# Search over share of Si replaced by Sn for a chosen band gap in Si3Ge3N8 (Pm)

The band gap of Si3Ge3N8 (Pm) is to be brought to 2.209 eV (tolerance 0.100 eV) by varying the share of Si replaced by Sn. Each run uses LDA in GPAW 26.7.0. The structures used here were first relaxed with PBEsol. Runs can be set up at 0, 33.3, 66.7 and 100 %. Intermediate settings are not possible.

Run 1, at 100 %, gives 0.675 eV. The starting setting was the end of the available range, and its value was too low. The search can move in one direction only. Next: 66.7 %, giving 1.419 eV. From a linear estimate through the last two points, the target lies at about 31 %. The nearest setting available is 33.3 %, which gives 2.199 eV. The target was 2.209 eV, and this result is within tolerance. Done.

Runs, in chronological order:

| share replaced (%) | band gap (eV) |
|---|---|
| 100 | 0.675 |
| 66.7 | 1.419 |
| 33.3 | 2.199 |